For SiC (zinc blende), we look for the share of Si replaced by Sn that gives a Grüneisen parameter of 0.772 within 0.008. The Grüneisen parameter is calculated with PBEsol, using VASP. The available settings are 0, 25, 50, 75 and 100 %. Values between them cannot be run.

The first setting tried is 100 %, which gives 0.866. The result of the first run, made at the edge of the range of settings, was above the target. This leaves settings on one side only. Of these, 50 % is run next, with the result 0.820.

The direction was right, but the step was too small. A run at 25 %, further in the same direction, gives 0.774. The result meets the target of 0.772 within the tolerance. The search stops here.